This page tracks a search for the pressure that brings the minimum direct gap of CsF (rock salt) to 6.134 eV within 0.010 eV, with each run done in GPAW at the r2SCAN level. Runs are only possible at the following settings: 0, 2, 4 and 6 GPa.

Starting from 0 GPa, the result is 6.226 eV. The first run used the setting at the very end of the range, and its result came out too high. That leaves only the settings on one side of it, so the next run used 4 GPa, which gave 6.032 eV. The linear estimate from the last two runs is about 1.9 GPa. The closest setting we can use is 2 GPa, which yields 6.130 eV. With that, the result sits within the tolerance of the target, and the search closes after three runs.